To see where the minimum direct gap of Cd4HgS5 (Imm2) comes to 0.51 eV within 0.01 eV, I varied the biaxial strain in the (001) plane and calculated each case with PBEsol in the unnamed code. Any run I do has to be at one of 0, +1, +2 and +3 %, as no other settings are possible.

I began with 0 %, which gave 0.63 eV. The value from my first run was too high, and that run had used the last setting available in that direction. That left one side only, so I tried +2 % and got 0.56 eV.

The last two runs, joined by a straight line, point to about +3.4 %. I went with +3 %, the closest I could do, which gave 0.51 eV. With 0.51 eV at +3 %, the target of 0.51 eV is met. Altogether that was three runs.